Locating a target value of effective electron mass among crystals that contain boron

The aim of this search is to identify, among 14 crystals that contain boron, one whose effective electron mass equals 0.339 mₑ to within 0.010 mₑ. Each candidate was calculated individually with VASP 6.6.1 at the r2SCAN+D3(BJ) level. The following table lists, for each candidate, the band gap established in earlier calculations.

| candidate | band gap (eV) |
|---|---|
| B4PN3 (R-3m) | 2.931 |
| BN (wurtzite) | 5.709 |
| B3PN2 (Amm2) | 1.030 |
| B2PN (Cmm2) | 1.006 |
| InB6N7 (Fmm2) | 3.400 |
| B2PN (P-6m2) | 0.575 |
| BAs (zinc blende) | 1.363 |
| AlB7P8 (Fmm2) | 0.782 |
| GaBN2 (Pmm2) | 2.347 |
| InBPN (P-6m2) | 0.438 |
| AlBN2 (Pmm2) | 2.926 |
| GaB7P8 (Pmm2) | 0.323 |
| AlGa2BP4 (Pmm2) | 1.218 |
| AlB4P2N3 (Cm) | 1.057 |

Previous results for crystals that contain boron show a general tendency for the effective electron mass to be larger when the band gap is larger, and candidates were chosen with this in mind.

The first calculation, for B4PN3, yields an effective electron mass of 0.702 mₑ.

The value lies above the target. The next candidate, GaB7P8, has a smaller band gap of 0.323 eV and yields 0.342 mₑ.

This is the crystal sought, identified after two runs.